The ionisation energy of films that contain tellurium: looking for a match

The task is to find, among 9 films that contain tellurium, one whose ionisation energy equals 4.860 eV to within 0.030 eV. Candidates are calculated one after another with PBEsol, using VASP. The following table gives the band gap for every candidate, taken from earlier calculations.

```
candidate,crystal structure,film,band gap (eV)
CdAg2SiTe4(100),I-42m,6.3 Å,1.488
Te8Se(100),C2,14.8 Å,0.506
Mg3ZnCd2Te6(010),Cm,6.8 Å,1.883
AlCuTe2(11-20),R-3m,7.9 Å,1.580
YInTeSe(11-20),R3m,8.4 Å,0.823
HgCdTe2(11-20),–,"9 Å, Te at the surface",0.940
Hg5Te4Se(010),Cm,6.8 Å,0.722
GeSnTe2(010),Cm,6.4 Å,0.269
Pb3Te2Se(110),I4/mmm,6.3 Å,0.942
```

For films that contain tellurium, earlier work suggests a general tendency: where the band gap is larger, the ionisation energy is mostly higher as well. The search makes use of this.

Calculated first, GeSnTe2(010) has an ionisation energy of 4.520 eV. Since the value is too low, the next candidate should have a larger band gap. Hg5Te4Se(010), with 0.722 eV, gives 4.970 eV. The target should lie near a band gap of 0.611 eV, by a straight line through the last two results. Te8Se(100) has 0.506 eV, the nearest value left. The calculation gives 4.753 eV. After three runs, the search closes without a match. Taken together with the rule that guided it, the results point to a crystal whose band gap lies between 0.506 eV and 0.722 eV, yet none of the remaining candidates falls in that range. The nearest result was that of Te8Se(100), at 4.753 eV.